## Searching crystals that contain zinc for a target formation energy

PBEsol calculations in Quantum ESPRESSO 7.5 are run on 11 crystals that contain zinc, one at a time, until one shows a formation energy of -0.28 eV/atom within 0.07 eV/atom. The mean atomic mass of each candidate is known in advance and given below.

```
candidate,structure,mean atomic mass (u)
Zn2Hg4Te3S3,Pm,117.67
Zn6CdO7,R3m,44.05
K2CaZnF6,P4/mmm,29.76
Zn2HgO3,R3,63.22
ZnRh2O4,spinel,47.89
Zn3Se2S,I-4m2,64.36
Ca2MnZnO6,P4/mmm,29.65
Zn4Cd3Se3S4,R3m,68.85
MgZnGeS4,Imma,41.51
Zn2BeF6,C222,28.20
Mg3ZnSe4,C2/m,56.77
```

Earlier calculations on crystals that contain zinc show mean atomic masses and formation energies rising mostly together: a higher mean atomic mass tends to come with a higher formation energy. The search relies on this.

1. We begin with Ca2MnZnO6. Its formation energy comes out as -1.93 eV/atom.
2. Since the value falls short of the target, we pick Zn4Cd3Se3S4, with a higher mean atomic mass of 68.85 u. Its result is -0.66 eV/atom.
3. The value is too low. Moving to a higher mean atomic mass, we take Zn2Hg4Te3S3, whose mean atomic mass is 117.67 u, and obtain -0.24 eV/atom.

That matches the target of -0.28 eV/atom, and the search among the crystals stops here.